### Screening crystals that contain germanium to match a target effective electron mass

In this example we had 15 crystals that contain germanium and wanted to find one with an effective electron mass of 0.122 mₑ, within 0.030 mₑ. We calculated the effective electron mass with r2SCAN in the unnamed code, one candidate at a time.

Earlier calculations had given us the band gap for each candidate. The table below lists them.

```
candidate          structure  band gap (eV)
ZrHfGe2O8               C222          3.655
CsGeBr3     cubic perovskite          0.749
Si4GePbN8                 Pm          1.909
MgGe2O5                 Cmcm          3.253
HfGe3O8                P-42m          2.477
Ca2Ge3O8                C2/m          3.891
ZnAg2GeTe4               I-4          0.410
SiGeSn2O8               P2/m          2.341
Ti3GeO8                 C2/m          1.855
HfGeO4                P6_3mc          5.190
KGeSb                 P6_3mc          0.496
SiGe4SnN8                R3m          2.060
HfSi2GeO8               P2_1          5.414
Li4GeCO6                  C2          5.034
MgGeAsN                 P3m1          1.308
```

Among crystals that contain germanium, a larger band gap had mostly gone together with a larger effective electron mass in earlier results. This pattern helped us decide which candidate to try.

As the first candidate we took SiGeSn2O8. The result was 0.264 mₑ. The last value was too high, so we looked for a smaller band gap. With 1.855 eV, Ti3GeO8 fit, and it gave 0.836 mₑ. With Ti3GeO8 the value went the wrong way, even though the rule of thumb said otherwise. The band gap was clearly not the only factor. We kept searching. Since the value was too high, the next candidate needed a smaller band gap. We took KGeSb (0.496 eV), which gave 0.085 mₑ. We were below the target. Following the rule of thumb, we tried CsGeBr3, whose band gap of 0.749 eV is larger. The result was 0.128 mₑ. That was close enough, and we had found the crystal we were after.